# Thickness of a film with (10-11) faces needed for a chosen electron affinity in Y2TeO6 (R-3)

The electron affinity of Y2TeO6 (R-3) should come to 3.150 eV, within 0.001 eV. I search over the thickness of a film with (10-11) faces, with PBEsol in Quantum ESPRESSO 7.5. My choice is limited to 4.9, 9.8, 14.7 and 19.5 Å.

First run, at 19.5 Å: 3.163 eV. I started at one end of the available settings and the value was too high. Every remaining setting lies on one side. With 9.8 Å the value is 3.147 eV. Bracketed by 9.8 Å and 19.5 Å. I try 14.7 Å, which lies between, and get 3.150 eV. This result is within the tolerance, so no further runs are needed.